## Finding the strain along [0001] under uniaxial stress at which MgZn3Se2S2 (P3m1) reaches a target volume per atom

Target: a volume per atom of 22.502 Å³ for MgZn3Se2S2 (P3m1), with a tolerance of 0.010 Å³. We vary the strain along [0001] under uniaxial stress and calculate each case with PBE in the unnamed plane-wave code. Any run has to use one of -2.25, -1.5, -0.75 and 0 %. Settings in between are not available.

We start at −2.25 % and get 22.347 Å³. So far the result is too low. The physics helps here: stretching a crystal usually gives it more volume. Following that, we run −1.5 % and obtain 22.426 Å³.

A straight line through the last two runs reaches the target at about −0.78 %. The nearest available setting is −0.75 %, and it gives 22.506 Å³. That lands within the tolerance around the target 22.502 Å³, and we stop.